Which of 17 crystals that contain germanium has a band gap of 0.938 eV, to within 0.200 eV? We calculate the band gap with PBE+D3(BJ) in CP2K, one candidate at a time. Before these calculations, the structures were relaxed using r2SCAN, which is not the method used for the values here.

The table below gives the known mean atomic mass of each candidate.

| candidate | mean atomic mass (u) |
|---|---|
| Ge5SnN8 (R-3m) | 42.4 |
| SiGeSn2Te8 (Pmmm) | 113.2 |
| GeO2 (Pccn) | 34.9 |
| Si3GeSeN4O (P1) | 30.8 |
| K2GeBr6 (P4/mnc) | 70.0 |
| SiGe5N8 (Pm) | 35.9 |
| GeO2 (fluorite) | 34.9 |
| Sr2MgGe2O7 (P-42_1m) | 38.1 |
| Si11GeN16 (P1) | 21.6 |
| SiGeSn2O8 (Pmmm) | 38.8 |
| SiGeSn2S8 (Pmmm) | 49.6 |
| Mg2Ge3O8 (C2/m) | 30.3 |
| Li4Cd2GeSnS8 (Pm) | 43.8 |
| GeP2H5CI3 (Amm2) | 44.4 |
| SiGeSn2Se8 (Pmmm) | 80.8 |
| GeO2 (P6_222) | 34.9 |
| In2Ge2O7 (Fd-3m) | 44.3 |

For crystals that contain germanium, previous results suggest that the band gap is mostly smaller where the mean atomic mass is higher. The choice is guided by this.

We calculate SiGeSn2S8 first and obtain 0.000 eV.

Too low. The next candidate, SiGe5N8, has a lower mean atomic mass (35.9 u) and gives 2.580 eV.

The linear estimate from the last two results places the target near a mean atomic mass of 44.6 u. The closest remaining candidate is GeP2H5CI3, at 44.4 u, which yields 0.984 eV.

That matches 0.938 eV within the tolerance, so this crystal is the one sought, found after three runs.